Target: a density of 10.32 g/cm³ for W2Si3Ge (Imma), within 0.02 g/cm³. To get there, the pressure is changed and each run is calculated in CP2K 2026.2 with PBE. Runs can be done only at 0, 1.5, 3 and 6 GPa.

At 1.5 GPa the result is 10.35 g/cm³.

Pressure raises the density. With the value too high, that points to 0 GPa as the next setting. Result: 10.27 g/cm³. No setting meets the tolerance. The target of 10.32 g/cm³ lies between the results of 0 GPa and 1.5 GPa, which are neighbours, but neither is close enough. Closest is 1.5 GPa, at 10.35 g/cm³. A straight line between the two results reaches the target at about 0.9 GPa.